### A crystal with the wanted Debye temperature among crystals that contain lanthanum

Goal: find which of 13 crystals that contain lanthanum has a Debye temperature of 215.91 K, within 10.00 K. We calculate the Debye temperature one candidate at a time with PBEsol in VASP.

For each candidate, the volume per atom is already known from earlier calculations. The table collects these values.

| candidate | structure | volume per atom (Å³) |
|---|---|---|
| LaTlSe2 | R-3m | 30.8 |
| LaPtSb | half-Heusler | 25.8 |
| LaTlS2 | R-3m | 28.0 |
| LaScAl4 | F-43m | 20.0 |
| LaAl2BiO6 | Fm-3m | 10.7 |
| NaLaS2 | R-3m | 24.8 |
| La2YCu3O6 | C2/m | 16.8 |
| LaYS2 | P4/mmm | 22.5 |
| NaLaTa2O6 | Fm-3m | 12.7 |
| La2O3 | R-3 | 18.4 |
| LaCuSb2 | P4/nmm | 24.0 |
| LaMgNO | P4/mmm | 15.1 |
| LaAlInN3 | P3m1 | 12.8 |

Among crystals that contain lanthanum, a larger volume per atom mostly goes with a lower Debye temperature, according to earlier results. The search uses this to pick candidates.

1. NaLaS2 goes first, with a Debye temperature of 289.93 K.
2. That is too high, so we move to a crystal with a larger volume per atom: LaTlS2, at 28.0 Å³. It gives 213.35 K.

This crystal is the one the search looks for, so it stops here.